In this exercise, the density of 11 crystals of space group Pm-3n is calculated one at a time with PET-MAD-S 1.6 in UPET until one comes within 0.20 g/cm³ of 5.59 g/cm³.

The following table gives the mean atomic mass, which is known in advance for all candidates:

| candidate | mean atomic mass (u) |
|---|---|
| Nb3Ir | 117.73 |
| Nb3Bi | 121.92 |
| Ti3Ir | 83.96 |
| Ti3Cu | 51.79 |
| Nb3Pb | 121.48 |
| AlMo3 | 78.71 |
| Nb3Au | 118.92 |
| Nb3Sn | 99.36 |
| Zr3Sn | 98.10 |
| Nb3Ga | 87.11 |
| W | 183.84 |

In earlier results for crystals of space group Pm-3n, crystals with a higher mean atomic mass mostly show a higher density. That is the rule used here to select candidates.

Starting with Nb3Au, the result is 11.08 g/cm³. With the value above the target, AlMo3 is chosen for its lower mean atomic mass of 78.71 u. It yields 8.58 g/cm³. Too high. A lower mean atomic mass is needed, so Ti3Cu (51.79 u) is next, giving 5.60 g/cm³. The search among the candidates therefore ends with this crystal, whose result lies within the tolerance.